**Searching crystals of two elements for a target minimum direct gap**

Among 10 crystals of two elements, we look for a minimum direct gap of 2.29 eV within 0.10 eV. Candidates are run one after another with WC in GPAW 26.7.0. Below, each candidate is listed with its volume per atom from earlier calculations.

| candidate | volume per atom (Å³) |
|---|---|
| HfO2 (rutile) | 12.542 |
| Si3Ge (R3m) | 20.746 |
| SiC (P6_3mc) | 10.378 |
| SnC (P6_3mc) | 15.888 |
| Mg3P2 (P-3m1) | 19.264 |
| ScN (zinc blende) | 14.163 |
| RuAs2 (Pnnm) | 16.671 |
| BaO2 (I4/mmm) | 16.285 |
| GaP (zinc blende) | 20.598 |
| HfO2 (P4_2/mnm) | 12.542 |

The choice is guided by earlier results for crystals of two elements: where the volume per atom is larger, the minimum direct gap is mostly smaller.

Starting from RuAs2, the calculated minimum direct gap is 0.78 eV.

With the result too low, we turn to HfO2 (P4_2/mnm), which has a smaller volume per atom (12.542 Å³). Result: 3.83 eV.

The linear estimate from the last two results is a volume per atom of about 14.627 Å³. ScN, with 14.163 Å³, is nearest among those left and gives 2.35 eV.

This crystal is the one sought, so the search ends after three runs.